The question is at which biaxial strain in the (0001) plane the density of MgZn4O5 (R3m) reaches 5.225 g/cm³, within 0.010 g/cm³. We answer it with PBEsol calculations in SIESTA 5.4.2. The settings we can actually compute are -1.5, 0, +1.5 and +3 %, and no others.

The first calculation is at 0 %, and it gives 5.142 g/cm³.
So far the result is too low. The physics helps here: stretching a crystal usually lowers its density. Following that, we run -1.5 % and obtain 5.221 g/cm³.
That is inside the tolerance. No further runs are needed.